### Setting the biaxial strain in the (001) plane for a target minimum direct gap in Ba2TiSnO6 (P4/mmm)

The task is to find the biaxial strain in the (001) plane at which Ba2TiSnO6 (P4/mmm) has a minimum direct gap of 2.161 eV, within 0.030 eV. Calculations with LDA, run in GPAW 26.7.0, provide the answer. The structures themselves come from an earlier relaxation with PBE. The available runs cover 0, +1.5, +3 and +4.5 % and nothing in between.

A first run at 0 % returns 2.504 eV. An extreme setting was tried first, and the result was too high. The settings on the far side of it do not exist, so the search turns to +1.5 %. This run gives 2.324 eV. Treating the change between the last two runs as linear, we expect the target near +2.9 %. The run at +3 %, the nearest available, gives 2.142 eV. With 2.142 eV at +3 %, the target is reached, after three runs.

Listed below, in order of execution, are the runs that the text has just walked through.

```
strain (%)  minimum direct gap (eV)
0                             2.504
1.5                           2.324
3                             2.142
```